**Setting the lattice parameter c of Tl3AsSe3 (R3m) by adjusting the pressure**

At which pressure does Tl3AsSe3 (R3m) attain a lattice parameter c of 6.9399 Å within 0.0080 Å? I address this question with PET-MAD-S 1.6 in UPET. Calculations were feasible at 0, 1, 2 and 3 GPa and at no other setting.

A first calculation at 0 GPa results in 7.0975 Å. At this point my result was too high. It is known that pressure usually shortens the lattice parameters, so the next setting I chose was 2 GPa, and it yielded 6.9824 Å. The last two runs, joined by a straight line, put the target at roughly 2.7 GPa. At 3 GPa, the nearest available setting, I find 6.9437 Å. This matches the target of 6.9399 Å within the tolerance, so I stopped the search after three runs.